Search among crystals that contain gallium for a target formation energy

From 12 crystals that contain gallium, a crystal with a formation energy of -0.797 eV/atom, within 0.030 eV/atom, is to be found. Candidates are calculated singly with r2SCAN in VASP.

Values of mean nearest-neighbour distance already calculated for the candidates are collected in the following table.

| candidate | structure | mean nearest-neighbour distance (Å) |
|---|---|---|
| Al3GaFe2 | C2 | 2.482 |
| AlGaCdTe2S2 | C2 | 2.422 |
| AlGaO3 | R3c | 1.880 |
| GaAlSb2 | Pmn2_1 | 2.662 |
| LiGaNi3Cu3 | Amm2 | 2.479 |
| Ga3In2Sb5 | Imm2 | 2.689 |
| Al2GaIn5Se8 | C2 | 2.588 |
| AlGa4InAs5P | Cm | 2.438 |
| GaIn3 | Cmmm | 3.150 |
| Al2Ga2PN3 | Cm | 1.979 |
| Zn2GaAgSe4 | I-42m | 2.454 |
| Ga5InN6 | Cm | 1.961 |

Among crystals that contain gallium, a larger mean nearest-neighbour distance has mostly been found together with a higher formation energy in earlier calculations, and the search is guided accordingly. The search starts with LiGaNi3Cu3, for which -0.098 eV/atom is obtained. This is too high, so a crystal with a smaller mean nearest-neighbour distance is taken next: Al2Ga2PN3, with 1.979 Å. It gives -0.792 eV/atom. The crystal sought is thus identified after two runs.